# Candidate search by density of states near the Fermi level across crystals that contain nitrogen

To find which of 10 crystals that contain nitrogen reaches a density of states near the Fermi level of 0.98 states/eV per atom (within 0.02 states/eV per atom), candidates were run one by one with PBE in SIESTA. From earlier calculations, the mean nearest-neighbour distance of each candidate is:

| candidate | structure | mean nearest-neighbour distance (Å) |
|---|---|---|
| HfTi2N2O | I4mm | 2.1192 |
| Hf2Nb3SiCN3 | Imm2 | 2.2514 |
| Fe2N | P-31m | 1.9088 |
| ZrN | rock salt | 2.3022 |
| HfTiVN3 | P3m1 | 2.1464 |
| TaMoCN | P3m1 | 2.2030 |
| ZrMoN2 | Pnnm | 2.2463 |
| LaTaCd2N4 | I-4m2 | 2.2317 |
| TaMo2C2N | P-3m1 | 2.1774 |
| Sc3Te3N | P-62m | 2.4459 |

Within crystals that contain nitrogen, the mean nearest-neighbour distance and the density of states near the Fermi level have tended to move in opposite directions: those with a larger mean nearest-neighbour distance mostly have a lower density of states near the Fermi level. This informs the choice.

1. A first calculation for Hf2Nb3SiCN3 returns 0.50 states/eV per atom.
2. The value is below target. A smaller mean nearest-neighbour distance should help, so Fe2N (mean nearest-neighbour distance 1.9088 Å) was run next and gives 0.98 states/eV per atom.

Since this crystal fits, the search stops after two runs.